Finding the pressure that sets the volume per atom of GaBP2 (P-4m2)

This search looks for the pressure at which GaBP2 (P-4m2) has a volume per atom of 15.16 Å³, within 0.10 Å³. Each run uses SCAN in VASP 6.6.1. Runs are available only at 0, 5, 10, 15 and 20 GPa.

At 0 GPa, the first run gives 15.55 Å³. So far the result is too high. Because pressure lowers the volume per atom, the search moved to 10 GPa. That run gave 14.45 Å³. The last two runs, joined by a straight line, point to about 3.5 GPa. The next run is at 5 GPa, the nearest setting. It gives 14.95 Å³. The settings 0 GPa and 5 GPa are neighbours. The target of 15.16 Å³ lies between their results. Neither result is within the tolerance. The closer one is 5 GPa, with 14.95 Å³. A straight line between the two results reaches the target at about 3.2 GPa.